Among 8 crystals that contain mercury, we want one whose band gap comes to 1.171 eV, within 0.050 eV. Calculations run one candidate at a time with optB88-vdW in CP2K 2026.2. The crystal structures used here had been relaxed beforehand with r2SCAN.

The following table gives the known mean atomic mass of each candidate.

| candidate | structure | mean atomic mass (u) |
|---|---|---|
| KHgS | C2/m | 91 |
| Y4InAgHg2 | R-3m | 122 |
| Mg3Zn4HgS8 | R3m | 49 |
| YHg | CsCl type | 145 |
| ZnHgSeS | P3m1 | 94 |
| HgPtSi | half-Heusler | 141 |
| ZnHgS2 | R3m | 83 |
| HgPt3 | Cu3Au type | 196 |

Earlier results for crystals that contain mercury show that those with a higher mean atomic mass mostly have a smaller band gap, which helps choose where to look next. We start with HgPt3, which gives a band gap of 0.000 eV. That is too low, so a crystal with a lower mean atomic mass is next: Y4InAgHg2, whose mean atomic mass is 122 u. It gives 0.000 eV. Too low a value calls for a lower mean atomic mass. The candidate Mg3Zn4HgS8, with 49 u, is calculated next and gives 1.742 eV. A linear estimate based on the last two results gives a mean atomic mass of roughly 73 u. Among those left, ZnHgS2 is closest at 83 u. Its result is 0.328 eV. No candidate left to try has a mean atomic mass between 49 u and 83 u, which is where the results so far and the search rule place the wanted crystal. The search therefore ends without finding it. For reference, the closest value was 1.742 eV, for Mg3Zn4HgS8.